I looked for the number of layers at which the minimum direct gap of ZnGeBr6 (R3) hits 1.38 eV (tolerance 0.01 eV), using PBE+D3(BJ) in GPAW. Runs are only available at 1, 2, 3 and 5 layers.

First run at 5 layers, result 1.30 eV. 2 layers comes next, because the first run sat at the limit of the settings and fell short, leaving only one side. It gives 1.41 eV. The target is bracketed by 2 layers and 5 layers. At 3 layers, between them, the result is 1.38 eV. Close enough to 1.38 eV, so that ends the search after three runs.